Among 8 crystals of space group Pm-3m that contain selenium, we look for one with a band gap of 3.674 eV within 0.050 eV, calculating candidates one at a time with PBE0@PBE in GPAW. Before the calculations, each structure was relaxed with PBEsol.

The mean atomic mass of each candidate is already known:

| candidate | mean atomic mass (u) |
|---|---|
| K8Te3Se | 64.5 |
| Ca4Te3Se | 77.8 |
| Sr4TeSe3 | 89.4 |
| Li8SeS3 | 19.2 |
| Pb4SeS3 | 125.5 |
| K8TeSe3 | 56.4 |
| Li8Se3S | 27.0 |
| Sr4Te3Se | 101.5 |

Earlier results for crystals of space group Pm-3m that contain selenium show that those with a higher mean atomic mass mostly have a smaller band gap, which guides the choice.

Li8Se3S comes first and gives 4.472 eV. This is too high, so a crystal with a higher mean atomic mass follows: K8TeSe3 (56.4 u), which gives 3.640 eV. This is the crystal sought, and the search ends.